### Selection of crystals that contain germanium by maximum zone-centre phonon frequency without LO shift

The search seeks, among 14 crystals that contain germanium, one with a maximum zone-centre phonon frequency without LO shift of 926 cm⁻¹ to within 30 cm⁻¹, calculating each candidate in turn with PET-MAD-S 1.6 in UPET. The table lists the mean nearest-neighbour distance of each candidate as obtained in earlier calculations.

```
candidate          mean nearest-neighbour distance (Å)
InGe4Bi3Te10 (Pm)                                 2.84
SiGe3Sn2N8 (Pm)                                   1.83
Ge4Sn7C3 (R3m)                                    2.38
InGeSbS4 (I-4m2)                                  2.60
Pt2SiGe (Pm)                                      2.46
VW2Si3Ge3 (Cm)                                    2.59
TiWGeC (R3m)                                      2.27
Li2AuGe (F-43m)                                   2.67
GeSnBi2Te5 (Cm)                                   2.94
Si10Ge5Pb (P1)                                    2.38
Si2Ge3Sn (Cc)                                     2.44
W2SiGe3 (Amm2)                                    2.65
Hf3Ge3N8 (Pm)                                     1.90
Ge5Pb3 (Cm)                                       2.57
```

Among crystals that contain germanium, a larger mean nearest-neighbour distance has mostly gone with a lower maximum zone-centre phonon frequency without LO shift in earlier results. The choice of candidates follows this rule.

Calculation begins with Si2Ge3Sn, whose maximum zone-centre phonon frequency without LO shift is 393 cm⁻¹.

Too low, so the search turns to a smaller mean nearest-neighbour distance, choosing SiGe3Sn2N8 (1.83 Å), which gives 923 cm⁻¹.

This crystal meets the criterion, and the search concludes after two runs.